The task is to find, among 12 crystals that contain molybdenum, a crystal whose formation energy is -2.5807 eV/atom within 0.1000 eV/atom. Calculations with PBEsol in VASP treat one candidate after another.

For each candidate, the mean nearest-neighbour distance is already known from previous calculations:

| candidate | structure | mean nearest-neighbour distance (Å) |
|---|---|---|
| TiNbMoN3 | P3m1 | 2.126 |
| Cr3Mo4N7 | C2/m | 2.053 |
| W2MoSiGe5 | C2 | 2.610 |
| Ir3Mo3SiGe2 | P-6 | 2.440 |
| Ta2W2MoN5 | C2 | 2.176 |
| BaMoO3 | cubic perovskite | 2.177 |
| Li2ZrMoO6 | R3 | 1.938 |
| HfNb2Mo3N6 | P3m1 | 2.185 |
| TiCu2AgMo | I4mm | 2.672 |
| WMo | Ama2 | 2.581 |
| MoSiGe | Pmc2_1 | 2.522 |
| W2Mo | P-3m1 | 2.725 |

Among crystals that contain molybdenum, a larger mean nearest-neighbour distance has mostly gone with a higher formation energy in earlier results, and the search uses this.

Starting with TiNbMoN3, we obtain a formation energy of -1.1709 eV/atom. Since the value exceeds the target, Li2ZrMoO6 follows, with a smaller mean nearest-neighbour distance of 1.938 Å. It yields -2.5490 eV/atom. That settles the search: this crystal is the one wanted.